One of 14 crystals of space group P3m1 is wanted whose elastic constant C12 is 77 GPa within 3 GPa. The elastic constant C12 comes from MACE-MPA-0+D3(BJ) runs in MACE, one crystal per run. For every candidate, the mean nearest-neighbour distance is already available from previous calculations and is listed below.

```
candidate    mean nearest-neighbour distance (Å)
ScInN2                                    2.1118
Mg3Cd3Se5S                                2.5650
YScInN3                                   2.3205
Be3Cd3Se5S                                2.3224
BaSiN2                                    1.9431
Ga2In2TeSe3                               2.6002
Mg2AsCl                                   2.5318
Ba2SrTi3O9                                2.0629
ZrSeS                                     2.6012
Al3Ga5Se8                                 2.4487
Sn5Se2S8                                  2.5955
AlGaInSb3                                 2.6778
GaTlS2                                    2.4849
Al5InP6                                   2.3738
```

In earlier results for crystals of space group P3m1, mean nearest-neighbour distances and elastic constants C12 mostly move in opposite directions: a larger mean nearest-neighbour distance, a lower elastic constant C12. The selection follows this trend.

We start with YScInN3 and obtain 116 GPa. Too high, so next comes a crystal with a larger mean nearest-neighbour distance: Ga2In2TeSe3, at 2.6002 Å. It gives 24 GPa. The linear estimate is a mean nearest-neighbour distance of about 2.4391 Å. Of the remaining candidates, Al3Ga5Se8 comes closest with 2.4487 Å, and it gives 28 GPa. The value falls short of the target, so the next candidate has a smaller mean nearest-neighbour distance. Be3Cd3Se5S, at 2.3224 Å, gives 46 GPa. The search for the target of 77 GPa ends without a result. Based on the results and the guiding rule, the mean nearest-neighbour distance should be between 2.3205 Å and 2.3224 Å. None of the untried candidates has a value there. The best result was 46 GPa, for Be3Cd3Se5S.